# Finding the pressure that gives WS3 (P6/mmm) a wanted density

We look for the pressure that brings the density of WS3 (P6/mmm) to 4.383 g/cm³, allowing a deviation of 0.010 g/cm³. The runs are SevenNet-0 calculations carried out in SevenNet 0.13.0. Here the available settings are 0, 1, 2, 3 and 4 GPa, and results exist for no others.

Starting at 1 GPa, the result is 4.327 g/cm³. We know that pressure raises the density. With the value so far too low, this tells us to continue with 3 GPa, and that run yields 4.457 g/cm³. A straight line through the last two runs reaches the target at about 1.9 GPa. The nearest available setting is 2 GPa, which gives 4.386 g/cm³. With this result inside the tolerance, the search is finished.

For reference, all of these runs are collected in the following table in the order they were made.

```
pressure (GPa)  density (g/cm³)
1                         4.327
3                         4.457
2                         4.386
```